# Finding the strain along [001] under uniaxial stress that gives ScVSi2 (Pmc2_1) a chosen volume per atom

Using PBE in SIESTA 5.4.2, we look for the strain along [001] under uniaxial stress that brings the volume per atom of ScVSi2 (Pmc2_1) to 15.80 Å³, within 0.02 Å³. We restrict the search to 0, +1.5, +3 and +4.5 %, since these are the only settings at which a run is possible.

Our first setting is 0 %. It gives 15.50 Å³.

So far the result is too low. We know that stretching a crystal usually gives it more volume. This points us to +3 %, and the run there gives 15.70 Å³.

We fit a straight line to the last two runs and read off about +4.5 %. The run at +4.5 %, nearest to that, gives 15.80 Å³.

That value lies close enough to the target, 15.80 Å³, and we stop after three runs.